The aim here is to find the biaxial strain in the (001) plane that gives CePd2Si2 (I4/mmm) a mean nearest-neighbour distance of 2.5592 Å, within 0.0009 Å. All runs use PET-OMat-S, in UPET. Runs are available only at -2.4, -1.6, -0.8 and 0 %.

A first run is made at 0 %. The result is 2.5705 Å.

The result so far is too high. Since stretching a crystal usually moves its atoms apart, the next setting is −0.8 %. It gives 2.5646 Å.

By a linear estimate from the last two runs, the target lies at about −1.53 %. The next run is at −1.6 %, the closest setting. It gives 2.5587 Å.

With this, the target is reached. Three runs were needed in total.